Finding the biaxial strain in the (0001) plane at which Al3B3SbP2N3 (P31m) reaches a target mean nearest-neighbour distance

The goal is a mean nearest-neighbour distance of 1.799 Å for Al3B3SbP2N3 (P31m), within 0.001 Å, by adjusting the biaxial strain in the (0001) plane. The runs below were done with PBEsol in VASP. Of all the settings one might want, only -0.75, 0, +0.75 and +1.5 % can actually be computed.

The first calculation is at 0 % and yields 1.795 Å.

The value so far is too low. Since stretching a crystal usually moves its atoms apart, the next setting to try is +0.75 %, which gives 1.801 Å. The neighbouring settings 0 % and +0.75 % give results on either side of 1.799 Å, but both miss the tolerance, and there is nothing in between to try. The better of the two is +0.75 %, with 1.801 Å. Linear interpolation between them suggests the target would be reached at about +0.50 %.